Calculations with PBE in VASP are used to identify which of 12 crystals that contain zinc has an effective electron mass of 0.56 mₑ, to within 0.02 mₑ. They are done one candidate at a time.

Values of the band gap from earlier calculations are available for all candidates and are listed below.

```
candidate	structure	band gap (eV)
KZn4PO3	P-6m2	0.48
HfZn2SnO6	R3	2.52
Mg2ZnCdSe4	Cm	1.51
KNaZn2F6	Fm-3m	3.43
ZnGa2Te4	I-4	1.01
MgZn4Cd3Se3S5	Cm	1.21
MgSc4ZnO8	F-43m	3.51
ZnHgSn2O6	R3	0.55
Zn2Cd2SeS3	Fmm2	1.13
ZnCdHg2S4	P-42m	0.35
ZnGa2Se4	I-42m	1.00
ZnSnBi2O6	Cm	1.70
```

In earlier results for crystals that contain zinc, the band gap and the effective electron mass mostly rise together: a larger band gap goes with a larger effective electron mass. This is used to select the next candidate.

Starting with Mg2ZnCdSe4, the effective electron mass is found to be 0.14 mₑ.

The value is below the target, which points to a larger band gap. Accordingly, KNaZn2F6 (band gap 3.43 eV) is calculated and gives 0.45 mₑ.

This is too low, so a crystal with a larger band gap is chosen next: MgSc4ZnO8, with a band gap of 3.51 eV. It gives 0.55 mₑ.

With this value the target of 0.56 mₑ is met within the tolerance, and this crystal is taken as the one sought.